Step by step: reaching a chosen volume per atom in NbWSe4 (P-6m2) by changing the strain along [1-100] under uniaxial stress

We want to find the strain along [1-100] under uniaxial stress at which NbWSe4 (P-6m2) has a volume per atom of 21.095 Å³, allowing 0.030 Å³ either way. Each run is a calculation with r2SCAN+rVV10 in the unnamed plane-wave code. Runs are available at -4.5, -3, -1.5 and 0 % and at no other settings.

Our starting point is 0 %, which gives 21.433 Å³. The result is too high, and stretching a crystal usually gives it more volume. Following that, we choose -3 % for the next run and obtain 21.077 Å³. That is within the tolerance, and no further runs are needed. Exactly 21.095 Å³ would come at roughly -2.85 %, as interpolation between the runs shows.